## Searching crystals that contain platinum for a target mean nearest-neighbour distance

The question is which of 15 crystals that contain platinum has a mean nearest-neighbour distance of 2.4233 Å, within 0.0200 Å. We calculate the mean nearest-neighbour distance for one candidate at a time, with SevenNet-0 in SevenNet. The table below lists the mean atomic mass of each candidate, which is already known.

```json
[
  {"candidate": "Zn2PdPt", "structure": "Pmmm", "mean atomic mass (u)": 108.06},
  {"candidate": "MnPtSe2", "structure": "P-3m1", "mean atomic mass (u)": 101.99},
  {"candidate": "MnPtO2", "structure": "R-3m", "mean atomic mass (u)": 70.50},
  {"candidate": "MnCo9PtRu", "structure": "P3m1", "mean atomic mass (u)": 73.46},
  {"candidate": "Ni3PtTe3Se", "structure": "P3m1", "mean atomic mass (u)": 104.12},
  {"candidate": "CoPd2PtSi4", "structure": "Pm", "mean atomic mass (u)": 72.40},
  {"candidate": "NiPtSiGe", "structure": "Pm", "mean atomic mass (u)": 88.62},
  {"candidate": "Y2PdPtBi2", "structure": "R3m", "mean atomic mass (u)": 149.55},
  {"candidate": "Pt6SiGe2", "structure": "P-62m", "mean atomic mass (u)": 149.31},
  {"candidate": "MnCoNiPt", "structure": "Pmm2", "mean atomic mass (u)": 91.91},
  {"candidate": "NiPtRu2Si4", "structure": "Pm", "mean atomic mass (u)": 71.03},
  {"candidate": "Co7PtSi4", "structure": "Pmm2", "mean atomic mass (u)": 60.00},
  {"candidate": "Ni3PtGe4", "structure": "Pmc2_1", "mean atomic mass (u)": 82.71},
  {"candidate": "LiLu2Pt", "structure": "Heusler", "mean atomic mass (u)": 137.99},
  {"candidate": "Ni2CuPt12", "structure": "I4/m", "mean atomic mass (u)": 168.13}
]
```

The choice is guided by earlier results for crystals that contain platinum. In those, crystals with a higher mean atomic mass mostly show a larger mean nearest-neighbour distance.

The first calculation, for Ni3PtGe4, gives 2.4007 Å. That is too low, so a crystal with a higher mean atomic mass is next: NiPtSiGe, with a mean atomic mass of 88.62 u. It gives 2.3933 Å. Against expectation, the value for NiPtSiGe moved away from the target. We keep in mind that the mean atomic mass is only a rough guide and carry on. We are below the target and go to a higher mean atomic mass: the calculation for MnCoNiPt, with a mean atomic mass of 91.91 u, yields 2.4314 Å. This value matches the target of 2.4233 Å, so the crystal is the one sought, and we stop here.